Among 8 crystals of space group Pmmn, a crystal with a volume per atom of 9.710 Å³ (tolerance 0.400 Å³) is sought. Each candidate is calculated separately with MACE-MPA-0 in MACE 0.3.16. Each candidate is listed with its mean atomic mass, which does not need to be calculated.

```
candidate  mean atomic mass (u)
AlAg                         67
MgTi2O5                      25
NbVN2                        43
Ag3Sn                       111
RuB2                         41
AgRu                        104
MgPbS2                       74
Ni4SiGe                      56
```

Among crystals of space group Pmmn, a higher mean atomic mass has mostly gone with a larger volume per atom in earlier results. The next candidate is chosen on this basis.

Run 1, Ag3Sn: 19.478 Å³.

Since the value exceeds the target, the search moves to a lower mean atomic mass. NbVN2, at 43 u, gives 9.765 Å³.

The value lies within the tolerance around the target of 9.710 Å³, so this crystal is the one sought.